Tuning the strain normal to the plane of CsPbF3 (cubic perovskite) through the biaxial strain in the (001) plane

To find the biaxial strain in the (001) plane at which CsPbF3 (cubic perovskite) attains a strain normal to the plane of -0.7 %, within 0.1 %, we performed a series of MACE-MPA-0 calculations with MACE 0.3.16. Since runs are possible only at -1.5, -0.75, +0.75 and +1.5 %, the answer is restricted to these values.

We began at +0.75 %, where the calculation yields -0.3 %. It is known that a crystal that is stretched in a plane usually gets thinner across it. As the current result was too high, this pointed to +1.5 % as the next setting, and the run there gave -0.6 %. This value lies within the tolerance, so the search was complete after two runs.